One candidate at a time, PBE calculations in the unnamed plane-wave code are used to find which of 11 films that contain selenium reaches a minimum direct gap of 2.5 eV, to within 0.1 eV.

From earlier calculations, the mean nearest-neighbour distance is available for every candidate. These values are tabulated below.

| candidate | crystal structure | film | mean nearest-neighbour distance (Å) |
|---|---|---|---|
| BeCdTeSe(11-20) | P3m1 | 6.2 Å | 2.35 |
| InCuSe2(110) | I-42d | 4.1 Å | 2.46 |
| Cd5SeS4(11-20) | R3m | 4.2 Å | 2.49 |
| Cd2Hg3Te3Se2(010) | Cm | 9.2 Å | 2.70 |
| Pb3Se2S(001) | Immm | 13.0 Å | 2.87 |
| Na2Nb2SeO5(10-11) | – | 9 Å, Se at the surface | 2.04 |
| NaLaSeO(11-20) | R3m | 6.0 Å | 2.47 |
| Zn4Te2SeS(010) | Cm | 10.4 Å | 2.44 |
| SnPbSe2(11-20) | R-3m | 4.3 Å | 2.79 |
| Cd5Te4Se(010) | R3m | 4.6 Å | 2.73 |
| La4Se3N2(100) | Pnnm | 7.2 Å | 2.57 |

Among films that contain selenium, earlier results indicate that a larger mean nearest-neighbour distance mostly goes with a smaller minimum direct gap. The choice of candidates was guided by this.

The search begins with Zn4Te2SeS(010), which gives 1.7 eV. The value falls short of the target. A smaller mean nearest-neighbour distance is chosen, that of Na2Nb2SeO5(10-11) (2.04 Å), giving 2.5 eV. This result meets the target of 2.5 eV, so the crystal sought has been found, after two runs.